At which share of S replaced by Se does the lattice parameter a of SnS2 (single layer) reach 3.660 Å, within 0.008 Å? PET-MAD-S 1.6+D3(BJ) calculations in UPET are used to find out. Calculations are available only at 0, 12.5, 50, 75 and 100 %.

At 75 %, the first calculation yields 3.782 Å. The value is too high, but a single point gives no direction. At 100 % the result is 3.825 Å. A straight line through the two latest results crosses the target at roughly 4 %. With 0 % as the nearest available setting, the run gives 3.660 Å. With the result this close to 3.660 Å, within the tolerance, no further runs are needed. The search took three runs.